The minimum direct gap of crystals of three elements and the search for a target value

We want to find which of 10 crystals of three elements has a minimum direct gap of 0.747 eV, within 0.060 eV. We calculate the minimum direct gap for one candidate at a time with LDA in CP2K. Before these calculations, we relax the crystal structures with rVV10.

For every candidate, the mean atomic mass is already known. The table shows these values.

| candidate | mean atomic mass (u) |
|---|---|
| AlB2Sb3 (Amm2) | 69 |
| GeBi2Te4 (R-3m) | 143 |
| NiPS3 (C2/m) | 37 |
| AlB2N3 (R32) | 15 |
| AlB2P3 (Amm2) | 24 |
| B6AsN5 (R32) | 17 |
| Pb2SeS (Amm2) | 131 |
| AlB2As3 (Amm2) | 46 |
| B6PN5 (R32) | 14 |
| AlB2N3 (Amm2) | 15 |

To choose the next candidate, I rely on earlier results for crystals of three elements: those with a higher mean atomic mass mostly have a smaller minimum direct gap.

The first candidate is AlB2As3, and its minimum direct gap is 0.813 eV. With the result above the target, we turn to a higher mean atomic mass. The candidate Pb2SeS has a mean atomic mass of 131 u and gives 0.779 eV. We reach the target with Pb2SeS, which gives 0.779 eV, after two runs in total.